For ScAl2InN4 (P3m1), we seek the biaxial strain in the (10-10) plane that brings the minimum direct gap to 1.986 eV, allowing a deviation of 0.010 eV. The values come from unnamed-code calculations with r2SCAN. Calculations are available at -1, 0, +1 and +2 % and at no other settings.

The first run, at -1 %, gives 2.112 eV. The first run was placed at one end of the range of settings, and its result came out too high. Only settings on one side are left to try, so the search moves to 0 %, which gives 2.100 eV. Still short of the target after a step in the correct direction, the search continues at +2 %, which gives 1.861 eV. A linear estimate from the last two results puts the target near +1.0 %. The closest setting that can be used is +1 %, where the result is 1.980 eV. The target of 1.986 eV is thereby met within the tolerance, after four runs in all.